# Crystals that contain nitrogen screened by shear modulus

This search looked among 11 crystals that contain nitrogen for one with a shear modulus of 89.7 GPa, within 5.0 GPa. Candidates were calculated one after another using PET-MAD-S 1.6 in UPET.

The volume per atom of each candidate was known from earlier calculations and is listed below.

```
candidate,volume per atom (Å³)
In2BAsN2 (Imm2),14.808
Hf5C2N3 (I4/mmm),11.980
ZrHfNb2N4 (Pmm2),11.190
Nb2VCN2 (P3m1),10.362
Ga3In3As2N4 (P3m1),16.887
HfNb5N6 (R32),10.816
TiMoN2 (C2/m),9.918
AlGa4N5 (R3m),11.187
Ta4CN (P-3),13.536
ScInN2 (P-1),11.943
HfNbVN3 (I4mm),10.611
```

Among crystals that contain nitrogen, a larger volume per atom mostly went with a lower shear modulus in earlier results, and the search made use of this. The first calculation, for TiMoN2, gave a shear modulus of 163.3 GPa. Since the value was too high, Ta4CN was calculated next, as its volume per atom of 13.536 Å³ was larger. The result was 128.8 GPa. The result was above the target, and the next candidate was chosen with a larger volume per atom. This was In2BAsN2 (14.808 Å³), which gave 45.9 GPa. No crystal was found. Over three runs, the computed values, together with the search rule, narrowed the expected volume per atom to the range from 13.536 Å³ to 14.808 Å³. No untried candidate lay in this range. The closest computed value was 128.8 GPa, for Ta4CN.